Target: a density of 3.34 g/cm³ ± 0.01 g/cm³ for Si5Ge3 (Cmm2), by adjusting the pressure. Calculations: GFN1-xTB, tblite. Runs are only possible at the settings 0, 2, 4 and 6 GPa.

A first run at 0 GPa yields 3.26 g/cm³.

The current result is too low, and pressure raises the density. The search therefore moves to 2 GPa and obtains 3.34 g/cm³.

With this result inside the tolerance, the search is complete.